To find the crystal among 9 crystals of four elements whose density is 5.97 g/cm³, within 0.20 g/cm³, the candidates were calculated one by one with Quantum ESPRESSO at the PBEsol level.

The table below lists the known mean atomic mass of all the candidates.

| candidate | structure | mean atomic mass (u) |
|---|---|---|
| Sr2Y2P2C | P-6m2 | 61 |
| GaInBiSb | R3m | 129 |
| NbWSi3Ge | Cm | 72 |
| AlGaB2P4 | P-42m | 30 |
| KScHf2O6 | I-42m | 54 |
| ZrHfMo2N4 | P2/m | 65 |
| Zn2GaNiSb2 | P-4m2 | 84 |
| Hf2TiSiO8 | I-4m2 | 47 |
| Zr2SiPbO8 | I-4m2 | 45 |

Among crystals of four elements, previous results suggest that when the mean atomic mass is higher, the density is mostly higher too, so this relation was used to select candidates. The search begins with ZrHfMo2N4, for which the calculation gives 9.97 g/cm³. This is too high, so the next candidate should have a lower mean atomic mass: AlGaB2P4, with a mean atomic mass of 30 u, which gives 3.23 g/cm³. Drawing a straight line through the last two results, the target would be reached at a mean atomic mass of about 44 u, so the nearest remaining candidate, Zr2SiPbO8 (45 u), was calculated next and gives 6.09 g/cm³. This meets the target of 5.97 g/cm³ within the tolerance, so the search ends with this crystal after three runs.